At which strain along [110] under uniaxial stress does the volume per atom of PtGe3TeSe3 (P4/mmm) reach 20.95 Å³, within 0.01 Å³? This is answered with PBEsol calculations in Quantum ESPRESSO. Calculations can be carried out only at the following settings: -2, -1, 0, +1 and +2 %.

The first run, at 0 %, gives 20.90 Å³. Physically, stretching a crystal usually gives it more volume. The value so far being too low, the next run uses +2 % and produces 21.01 Å³. From a linear estimate through the last two runs, the target lies near +0.9 %. The run at +1 %, the closest available, gives 20.96 Å³. That result lies within the tolerance, so the search stops here after three runs.